**A screen of point defects in crystals that contain sulfur by change in volume per atom**

Among 12 point defects in crystals that contain sulfur, the search looks for one with a change in volume per atom of 4.1 % (within 0.2 %). Each candidate is calculated separately with PBE+D3(BJ) in GPAW.

Previous calculations provide the distance to the site's neighbours of each candidate. They are summarised in the table below.

| candidate | crystal structure | defect | mean distance to neighbours (Å) |
|---|---|---|---|
| TiSnS4 | P-3m1 | 6.25% Cl | 2.698 |
| MoSnSe2S2 | P3m1 | Sb-doped, cell of 24 atoms | 2.761 |
| Zr2Sn2SeS7 | P3m1 | Al-doped, cell of 36 atoms | 2.448 |
| ReMoTeS3 | P3m1 | 16.7% Cl | 2.575 |
| Ga4TeSeS2 | P3m1 | Si-doped, cell of 32 atoms | 2.289 |
| Mo4Te3Se2S3 | P3m1 | Sb-doped, cell of 36 atoms | 2.765 |
| SnSeS | P-3m1 | 12.5% Ta, −0.8% biaxial strain in the (0001) plane | 2.547 |
| TaNbW2S8 | Pmm2 | 12.5% Bi | 3.014 |
| Sn2SeS3 | P3m1 | Te-doped, cell of 24 atoms | 2.864 |
| In2SeS | P-6m2 | Ge-doped, cell of 32 atoms | 2.595 |
| TaMoS4 | P-6m2 | Br-doped, cell of 24 atoms | 2.598 |
| WMoSe3S | P3m1 | As-doped, −2% biaxial strain in the (0001) plane, cell of 24 atoms | 2.547 |

Within point defects in crystals that contain sulfur, previous results show a link between the two properties: a larger distance to the site's neighbours mostly means a larger change in volume per atom. The next candidate is chosen with this in mind.

The search begins with TiSnS4 with 6.25% Cl, which gives -0.2 %.

The last result is too low, so a crystal with a larger distance to the site's neighbours is next: TaNbW2S8 with 12.5% Bi, whose distance to the site's neighbours is 3.014 Å. It gives 4.2 %.

This crystal fits the search, and no further candidates are needed.